On the biaxial strain in the (100) plane required for a specified band gap in Li2TaNbO6 (Amm2)

The aim is to determine the biaxial strain in the (100) plane at which the band gap of Li2TaNbO6 (Amm2) reaches 5.806 eV to within 0.009 eV. The question is addressed through calculations with G0W0@PBEsol in VASP. Structural relaxation had been carried out beforehand with PBE, and the resulting structures were used without further change. Runs were possible at 0, +1.5, +3 and +4.5 % only, and the discussion below is confined to these settings.

The search begins at +1.5 %, where the result is 5.747 eV.
Because the value is too low and one run does not show which way to move, a second setting, +4.5 %, is tried. The result there is 5.855 eV.
Drawing a straight line through the two most recent results, the target would be met at approximately +3.1 %. The calculation is therefore made at +3 %, the nearest available setting, and gives 5.803 eV.
This is sufficiently close to the target value of 5.806 eV, and the search ends here.

The entries below correspond to the runs just described and are given in the order of execution.

| strain (%) | band gap (eV) |
|---|---|
| 1.5 | 5.747 |
| 4.5 | 5.855 |
| 3 | 5.803 |